A search by effective electron mass among crystals that contain germanium

We search 13 crystals that contain germanium for one whose effective electron mass equals 0.390 mₑ within 0.010 mₑ. Each candidate in turn gets a calculation with PBE+D3(BJ) in GPAW. The crystal structures come from an earlier relaxation with PBE. Earlier calculations provide the following values of the band gap for the candidates.

| candidate | band gap (eV) |
|---|---|
| Be2SiGeAs4 (I-4) | 0.61 |
| SiGeO4 (C2) | 4.19 |
| PbGeO3 (R32) | 0.97 |
| SiGePbN4 (Pm) | 0.49 |
| CdGe2SnO7 (C2) | 1.70 |
| MgZnGe2O6 (C2/c) | 2.42 |
| GeO2 (P3_121) | 3.25 |
| Si2GeSnO8 (Pm) | 1.79 |
| SiGeN2O (Cc) | 3.64 |
| CdSiGeSnO7 (P1) | 2.12 |
| Si2GeO6 (C2) | 4.60 |
| SiGe3N4O2 (P1) | 3.09 |
| Si3GeO8 (C2/m) | 3.55 |

Earlier results for crystals that contain germanium guide the search. In these crystals, the effective electron mass is mostly larger when the band gap is larger.

The search starts with Be2SiGeAs4, whose effective electron mass comes out as 0.303 mₑ. The value falls short, so the search moves to a larger band gap. Si2GeSnO8, at 1.79 eV, returns 0.298 mₑ. Si2GeSnO8 does not follow the rule of thumb: its result lies further from the target, so more than the band gap matters. Since the value is too low, we choose MgZnGe2O6, with a larger band gap of 2.42 eV. The calculation gives 0.312 mₑ. This is too low, so the next candidate has a larger band gap: GeO2, with 3.25 eV. It gives 0.425 mₑ. A linear estimate gives a band gap of about 2.99 eV. SiGe3N4O2 comes nearest among the remaining candidates, with 3.09 eV, and its result is 0.386 mₑ. This value meets the target of 0.390 mₑ, so the search has found its crystal.